**Finding the pressure that sets the band gap of Ga7InSe7S (P3m1)**

For Ga7InSe7S (P3m1) we seek the pressure that brings its band gap to 1.04 eV, allowing a tolerance of 0.01 eV. The calculations are run with rSCAN in GPAW 26.7.0. All geometries were taken from earlier relaxations with r2SCAN+D3(BJ). Only the settings 0, 1.5, 3, 4.5 and 6 GPa can be computed. Intermediate values are not available.

A first calculation at 1.5 GPa yields 1.31 eV. We are above the target, but with only one point we cannot say which way to move. A run at 4.5 GPa gives 1.11 eV. A linear estimate from the last two runs puts the target at roughly 5.6 GPa. The nearest setting we can use is 6 GPa, and there the result is 1.04 eV. This meets the target of 1.04 eV within the tolerance, and the search ends after three runs.